Task: find the biaxial strain in the (001) plane at which the mean nearest-neighbour distance of Zr2TiWSi4 (Pm) reaches 2.5383 Å, within 0.0020 Å. Calculations with PBEsol in VASP answer this. At 0, +0.75, +1.5 and +2.25 % a run is possible, and at no other setting.

A first calculation at 0 % returns 2.5184 Å. So far the result is too low, and stretching a crystal usually moves its atoms apart. That points to +0.75 %, which gives 2.5312 Å. By a linear estimate, the target lies near +1.17 %. The next run uses the nearest setting, +1.5 %, and returns 2.5434 Å. Between +0.75 % and +1.5 %, two neighbouring settings, the result passes 2.5383 Å. Neither is close enough. +1.5 % is nearest, with 2.5434 Å. By a straight line, the target would be reached at about +1.19 %.